**The minimum direct gap of ScInN2 (P4/mmm) as a function of shear strain between [001] and [110]**

For ScInN2 (P4/mmm), the minimum direct gap depends on the shear strain between [001] and [110]. We look for the setting that gives 0.65 eV, within 0.01 eV, using PBE in GPAW. Only a fixed set of settings can be run: 0, +1.2, +2.4 and +3.6 %.

We start at +1.2 %. The result is 0.73 eV.
Too high. Since one run gives no direction, the next run is at 0 %, and it yields 0.75 eV.
The last change went the wrong way. The next setting, +3.6 %, lies on the other side and yields 0.63 eV.
The target lies between the results at +1.2 % and at +3.6 %. So the next run is at +2.4 %, between the two. It gives 0.69 eV.
We have now tried +2.4 % and +3.6 %, which sit next to each other among the settings. Their results lie on either side of 0.65 eV, but neither is close enough. The best we can report is +3.6 %, with 0.63 eV. A straight line between the two points meets the target at roughly +3.2 %.